We sought the biaxial strain in the (010) plane at which the volume per atom of Hg2SeS (Cm) reaches 27.740 Å³, within 0.030 Å³. The volume per atom was calculated with PBEsol in Quantum ESPRESSO. Only 0, +0.8, +1.6 and +2.4 % are available as settings for the runs.

A first calculation at 0 % yields 27.155 Å³. It is known that stretching a crystal usually gives it more volume. The result so far was too low, so the next setting was +1.6 %. This gave 27.531 Å³. A straight line through the last two runs points to about +2.49 %. The run at +2.4 %, the nearest setting, gives 27.725 Å³. The search stops here, since the result matches 27.740 Å³ within the tolerance.